Here the target is a mean nearest-neighbour distance of 2.559 Å, within 0.030 Å. There are 11 crystals of three elements to choose from. We work through them one at a time with r2SCAN in VASP. The mean atomic mass of each candidate is known in advance. Here it is.

```
candidate  structure  mean atomic mass (u)
Ga4FeIr3       Im-3m                113.92
Nb2VN3          C2/m                 46.46
AlInS3            Cc                 47.60
CsGeBr3          R3m                 89.05
CaWO4         I4_1/a                 47.99
CoPdSi4       P4/mmm                 46.28
HfSiO4          P321                 45.10
Al2Cu9Ru       P-3m1                 60.58
In12FeOs3       Amm2                125.27
NbMoO5          I4mm                 38.41
ZnAgF3          Pnma                 46.05
```

Earlier work on crystals of three elements helps here. In those crystals, the mean nearest-neighbour distance mostly rises as the mean atomic mass rises. So we pick candidates accordingly.

The first candidate is AlInS3. Its mean nearest-neighbour distance comes out at 2.268 Å.

The value falls short. We choose Al2Cu9Ru next, since its mean atomic mass, 60.58 u, is higher. It gives 2.477 Å.

A higher mean atomic mass should bring the value up. So we try CsGeBr3, at 89.05 u. The result is 2.829 Å.

No match, then. The mean atomic mass of the wanted crystal ought to lie between 60.58 u and 89.05 u. That follows from the results and from the rule that guided the search. Yet none of the remaining candidates has a mean atomic mass in that range. The best result was for Al2Cu9Ru: 2.477 Å.